Which strain along [001] under uniaxial stress gives Mg3ZnO4 (P4/mmm) the wanted mean nearest-neighbour distance

Which strain along [001] under uniaxial stress puts the mean nearest-neighbour distance of Mg3ZnO4 (P4/mmm) at 2.05 Å, allowing 0.01 Å either way? Runs with PET-OMat-S in UPET provide the answer. Runs were possible at a fixed set of values, namely -3.6, -2.4, -1.2 and 0 %.

A first run at 0 % returns 2.13 Å. The value stands too high at this point. Because stretching a crystal usually moves its atoms apart, the right move is clear. The search goes to -2.4 %. There it finds 2.08 Å.

Following a straight line through the last two points leads to about -3.8 %. The nearest setting on offer is -3.6 %, and it yields 2.05 Å. That is within the tolerance, so the search ends here.